This section finds the strain along [0001] under uniaxial stress that gives GaAlAs2 (R3m) a maximum zone-centre phonon frequency without LO shift of 378 cm⁻¹. The tolerance is 1 cm⁻¹. PBEsol calculations in GPAW are used. Only the settings -4.5, -3, -1.5 and 0 % can be used.

A first calculation at −3 % yields 372 cm⁻¹. The value is below the target. To find the direction, we run at −4.5 % and get 378 cm⁻¹. This value is within the tolerance of the target. The search took two runs in total.